This search fixes the biaxial strain in the (10-10) plane for which ScInN2 (R-3m) reaches an in-plane stress of 5.196 GPa, give or take 1.000 GPa. Calculations: PBEsol, VASP 6.6.1. The only settings we can calculate are -2.4, -1.2, +1.2 and +2.4 %.

The run at -2.4 % gives -10.886 GPa.

The value so far is too low. Since more stretching needs more tensile stress, the next run moves to +1.2 %, which gives 4.548 GPa. The value is close enough to 5.196 GPa, so the search closes after two runs.